At which strain along [0001] under uniaxial stress does AlGaBi2 (P3m1) reach a volume per atom of 33.8 Å³, within 0.1 Å³? We answer that by running PET-OMat-S calculations in UPET. We can only run it at -4.5, -3, -1.5 and 0 %, so those are the settings to pick from.

We start at -4.5 % and get 33.0 Å³.

So far the result is too low. The physics helps here: stretching a crystal usually gives it more volume. Following that, we pick -1.5 %, which comes out at 33.5 Å³.

A linear estimate based on the last two runs says about +0.3 %. The nearest setting we have is 0 %, giving 33.8 Å³.

So 0 % is the answer, with 33.8 Å³. That took three runs.